**Films with (11-20) faces: selection by electron affinity**

Which of 9 films with (11-20) faces has an electron affinity of 3.57 eV, within 0.04 eV? To answer this, the electron affinity is computed with PBE+D3(BJ), using GPAW 26.7.0, for one candidate at a time. Structural relaxation was done separately, with PBEsol, before the properties were calculated.

The table below lists the band gap of each candidate, taken from earlier calculations.

```
candidate	crystal structure	film	band gap (eV)
LiInTe2(11-20)	P3m1	9.0 Å	1.14
CdTe(11-20)	wurtzite	6.9 Å	1.86
In3As2P(11-20)	P3m1	6.4 Å	0.50
RbKCl2(11-20)	R-3m	6.8 Å	4.07
Ga3SbAsP(11-20)	P3m1	6.1 Å	0.24
CdSnBiSb(11-20)	R3m	4.7 Å	0.62
CdSiP2(11-20)	R3m	7.8 Å	0.53
AlGa2BAs4(11-20)	P3m1	5.8 Å	0.21
BaPbH6(11-20)	R-3m	7.2 Å	0.64
```

Among films with (11-20) faces, a larger band gap has mostly gone with a smaller electron affinity in earlier results, and the search makes use of this.

The first calculation is made for Ga3SbAsP(11-20) and yields 4.65 eV. The result lies above the target, so the search turns to CdTe(11-20), whose band gap of 1.86 eV is larger. Its calculated value is 3.58 eV. Since this result is within the tolerance of the target value, the search among the candidates is complete.